## The lattice parameter b of Si5Ge3 (Cmm2) as a function of pressure

We seek the pressure that brings the lattice parameter b of Si5Ge3 (Cmm2) to 7.98 Å. The tolerance is 0.01 Å. Calculations use GFN1-xTB in tblite. Calculations are available only at 0, 2, 4 and 6 GPa.

A first run at 6 GPa yields 7.88 Å. The value so far is too low. Since pressure usually shortens the lattice parameters, the next run uses 2 GPa. It gives 7.98 Å. The result lies within the tolerance. The search ends after two runs.